Target band gap for SnC (zinc blende): search over pressure

This search targets a band gap of 0.951 eV, within 0.030 eV, for SnC (zinc blende), varying the pressure. All runs use revPBE+D3 in GPAW. The geometries used here had been relaxed with PBE. Calculations are available only at the following settings: 0, 4, 8 and 12 GPa.

A first calculation at 0 GPa gives 0.754 eV. The first run used the extreme setting at one end of the available range, and its value was already too low. Only settings on one side of it could therefore raise the value, and the next run used 8 GPa, which gave 1.117 eV.

A straight line through the last two runs reaches the target at about 4.3 GPa. The nearest available setting is 4 GPa, which gives 0.952 eV. This is within the tolerance, and the search was stopped after three runs.

The table below lists all runs described above, in the order in which they were made.

```json
[
  {"pressure (GPa)": 0, "band gap (eV)": 0.754},
  {"pressure (GPa)": 8, "band gap (eV)": 1.117},
  {"pressure (GPa)": 4, "band gap (eV)": 0.952}
]
```